Tuning the volume per atom of Si3Ge (Cmcm) through the strain along [001] under uniaxial stress

The question was which strain along [001] under uniaxial stress brings the volume per atom of Si3Ge (Cmcm) to 21.024 Å³, give or take 0.030 Å³. I answered it with PBEsol runs in GPAW 26.7.0. Keep in mind that the settings are limited to 0, +1.5, +3 and +4.5 %.

I began with a run at 0 %. It came out at 20.764 Å³. The value is too low. From physics, stretching a crystal usually gives it more volume. So the next run uses +3 %. The result is 21.108 Å³. The target lies between the results at 0 % and +3 %. So I tried +1.5 %, which lies between them. It gave 20.938 Å³. Neither +1.5 % nor +3 % is within the tolerance, though 21.024 Å³ lies between their results. They are neighbours, so nothing is left to try. The nearer one is +3 %, at 21.108 Å³. A linear estimate gives about +2.3 %.